Search over biaxial strain in the (0001) plane for MnRuO3 (R3c). Target strain normal to the plane: 1.3 % within 0.2 %. Each run is a PBE calculation in the unnamed plane-wave code. Calculations can be done for -2, -1, +1 and +2 % and for no other settings.

Starting point: +1 %. Result: -1.3 %. The result is too low. From physics, a crystal that is stretched in a plane usually gets thinner across it. That points to -2 % as the next setting. -2 % gives 2.4 %. A straight line through the last two runs reaches the target at about -1.1 %. The nearest available setting is -1 %. It gives 1.2 %. This is within the tolerance. The search ends here.